The mean nearest-neighbour distance of crystals of space group P3m1 that contain platinum and the search for a target value

The aim is to find which of 10 crystals of space group P3m1 that contain platinum has a mean nearest-neighbour distance of 2.5168 Å, within 0.0060 Å. The mean nearest-neighbour distance is calculated for one candidate at a time, with EAM in LAMMPS 22 Jul 2025.

The mean atomic mass of each candidate is already known and listed below.

```
candidate,mean atomic mass (u)
Fe3Ni2Pt,80.0
CoCu3Pt2,106.6
CoNi2Cu2Pt,83.1
Ni2CuPt,94.0
Al6NiCuPt2,67.4
NiPdPt,120.1
Co3Cu4Pt,78.3
CoCu2Pt3,128.5
Fe3NiPdPt,88.0
Fe3Co10Pt,68.0
```

The choice of candidates rests on earlier results for crystals of space group P3m1 that contain platinum. In these, the mean nearest-neighbour distance is mostly larger where the mean atomic mass is higher.

1. The first candidate, Fe3Co10Pt, gives 2.4983 Å.
2. Since the result is too low, Co3Cu4Pt is chosen next for its higher mean atomic mass of 78.3 u. It yields 2.5139 Å.

With this result, the target of 2.5168 Å is met within the tolerance. The crystal sought has thus been found.